Finding a crystal with a chosen density among crystals of space group Pmn2_1

Among 12 crystals of space group Pmn2_1, we look for one whose density comes to 5.3 g/cm³, allowing 0.2 g/cm³ either way. We calculate the density with PBEsol in the unnamed plane-wave code, one crystal at a time.

Before we start, it helps to look at the known mean atomic mass of each candidate, listed below.

| candidate | mean atomic mass (u) |
|---|---|
| TaIrO4 | 72.9 |
| In2AsP | 83.9 |
| PbSO4 | 50.5 |
| Al2AsP | 40.0 |
| Si2GeC | 35.2 |
| AlHO2 | 15.0 |
| ZnCu2SiS4 | 43.6 |
| SiGe2Sn | 73.0 |
| Li2CdGeO4 | 32.9 |
| SiGeO4 | 27.5 |
| ZrTiO4 | 33.8 |
| FeAsI | 85.9 |

When we choose among the candidates, a pattern from earlier results helps. In crystals of space group Pmn2_1, those with a higher mean atomic mass mostly also have a higher density.

We start with TaIrO4, whose density comes out as 10.8 g/cm³. To bring the value down, a crystal with a lower mean atomic mass is needed. AlHO2, with a mean atomic mass of 15.0 u, gives 3.5 g/cm³. The last two results define a straight line, and that line meets the target at a mean atomic mass of about 29.3 u. Of the remaining candidates, SiGeO4, with 27.5 u, is the best match. It gives 5.3 g/cm³. That is within the tolerance, which means we have found the crystal we wanted.